Tuning the density of Pb5Se4S (Immm) by strain along [001] under uniaxial stress

The aim was to find the strain along [001] under uniaxial stress at which Pb5Se4S (Immm) attained a density of 7.863 g/cm³ within 0.007 g/cm³. Calculations were performed with r2SCAN in VASP. Only the settings 0, +1.2, +2.4 and +3.6 % were available for the calculations.

The search began at +2.4 %, which gave 7.877 g/cm³.

The result was too high, so the next setting was taken on the side indicated by the relation that stretching a crystal usually lowers its density. +3.6 % was then calculated, giving 7.843 g/cm³. The results for +2.4 % and +3.6 %, adjacent among the available settings, enclosed the target of 7.863 g/cm³, but both missed the tolerance. With 7.877 g/cm³, +2.4 % was the closer of the two. A linear estimate between them located the target near +2.9 %.